Selection from crystals that contain tin for a given shear modulus

16 crystals that contain tin are candidates. Target shear modulus: 32.62 GPa, within 3.00 GPa. Each is calculated in turn with MACE-MPA-0 in MACE 0.3.16.

Earlier calculations give the mean nearest-neighbour distance of each candidate:

| candidate | structure | mean nearest-neighbour distance (Å) |
|---|---|---|
| Ge2SnPb | R3m | 2.68 |
| Ge5Sn2Pb3 | C2 | 2.69 |
| HfVSn2S8 | C2/m | 2.48 |
| BeSnPb2Te4 | P2/m | 2.90 |
| Ba2Sn3O8 | C2/m | 2.17 |
| HfRuSn2O6 | C2/m | 2.12 |
| InAuPd2Sn | P3m1 | 2.73 |
| Mn3Fe3Sn2 | P-6m2 | 2.54 |
| HfSi2SnO8 | I-4 | 1.74 |
| Sc2GeSnO7 | Cm | 1.89 |
| Sn4TeSe2S5 | Cm | 2.66 |
| Si4GeSn2PbO16 | Cm | 1.85 |
| Sr3Ru2SnO9 | P4/mmm | 2.17 |
| Zn2SiSnO6 | R3 | 1.88 |
| TiPt2SnS8 | C2/m | 2.43 |
| AuPd2SnSb | P3m1 | 2.73 |

The choice is guided by earlier results for crystals that contain tin: where the mean nearest-neighbour distance is larger, the shear modulus is mostly lower. Run 1 is HfRuSn2O6, with shear modulus at 56.75 GPa. The result is too high, so TiPt2SnS8 follows, its mean nearest-neighbour distance larger at 2.43 Å. Result 20.33 GPa. The value lies below the target, and a candidate with a smaller mean nearest-neighbour distance is taken: Ba2Sn3O8 (2.17 Å), which gives 34.03 GPa. This crystal lies within tolerance of the target, and the search is complete.